A search was made among 10 crystals that contain oxygen for a shear modulus of 59 GPa, within 2 GPa, with each candidate calculated in turn using MACE-MPA-0 in MACE.

The following table records the formation energy of the candidates, taken from calculations made earlier.

| candidate | formation energy (eV/atom) |
|---|---|
| Bi6Sb2AsPCl2O8 (P1) | -1.049 |
| KNa2CuO2 (I4mm) | -1.218 |
| Ba2Hf2S5O (I4/mmm) | -2.084 |
| InAg7O4 (C2/m) | -0.233 |
| Na6S5O (P3) | -0.921 |
| Ca10ZnCdO12 (C2/m) | -2.786 |
| Sc2PbB2O7 (R32) | -2.773 |
| ZrCdB2O6 (R-3) | -2.622 |
| MgCdGe2O6 (R3) | -1.923 |
| Cs2CuAuO2 (C2/m) | -1.002 |

Among crystals that contain oxygen, a higher formation energy had been found mostly to go with a lower shear modulus in earlier results. The search made use of this trend. Cs2CuAuO2 was calculated first, and its shear modulus was found to be 6 GPa. As the value fell short of the target, the next candidate was Ca10ZnCdO12, whose formation energy was lower at -2.786 eV/atom. The result was 60 GPa. This crystal matched the target of 59 GPa, and the search ended after two runs.